Finding the share of Ru replaced by Ir at which Ru (hcp) reaches a wanted lattice parameter a

Using UPET 0.3.1 with PET-OMAD-S, we search for the share of Ru replaced by Ir at which the lattice parameter a of Ru (hcp) equals 2.6976 Å, allowing 0.0009 Å. Runs can be performed at 0, 25, 50, 75 and 100 %, but not at any intermediate setting.

The first calculation, at 75 %, yields 2.7063 Å. That is above the target. A second run, at 50 %, gives 2.7025 Å and shows the direction. Fitting a straight line to the last two runs gives about 18 %. Running at 25 %, the nearest setting, yields 2.6981 Å. That result meets the target of 2.6976 Å within the tolerance, and we stop after three runs.